The aim was to find the biaxial strain in the (10-10) plane at which the mean nearest-neighbour distance of Si3Ge4Sn (R3m) came to 2.3649 Å, within 0.0030 Å. The runs used LDA in VASP. Only a fixed set of settings was available for the simulations: -3.6, -2.4, -1.2 and 0 %.

The search began at 0 %, which gave 2.4042 Å.

With the current value too high, the search drew on a basic fact: stretching a crystal usually moves its atoms apart. Following it, the next run was made at -2.4 % and gave 2.3707 Å.

The result moved toward the target without reaching it, so the search continued to -3.6 %, which gave 2.3556 Å.

Neither of the two neighbouring settings, -3.6 % and -2.4 %, gave a result within the tolerance, even though 2.3649 Å lay between their values. The best of them was -2.4 %, with 2.3707 Å. A straight line between the two results met the target at roughly -2.9 %.